I want to know at what biaxial strain in the (0001) plane the volume per atom of Mn2PbSb (P-6m2) comes to 21.546 Å³, within 0.040 Å³, and I determine this from PBE calculations run in VASP. I can run the calculation at -1, 0, +1 and +2 % and at no other setting.

Starting point: 0 %, with a result of 21.298 Å³. It is known that stretching a crystal usually gives it more volume. The value I have is too low, so I stepped to +2 % on the appropriate side and obtained 21.842 Å³. The straight line through the last two results meets the target at about +0.9 %. At +1 %, the closest setting, the result is 21.565 Å³. This is close enough to the target of 21.546 Å³, and the search ends after three runs.